Target: a volume per atom of 24.03 Å³ ± 0.02 Å³ for AlIn3P4 (P-43m). The setting varied is strain along [111] under uniaxial stress, and each run is a PBEsol calculation in the unnamed code. The available settings are limited to -3, -2, -1 and 0 %.

At -2 %, the starting point, the result is 23.76 Å³.
It is known that stretching a crystal usually gives it more volume. As the value at this point was too low, -1 % was chosen next and returned 23.89 Å³.
A straight line through the last two runs reaches the target at about +0.1 %. The nearest available setting is 0 %, which gives 24.02 Å³.
This meets the target within the tolerance, and the search finished after three runs.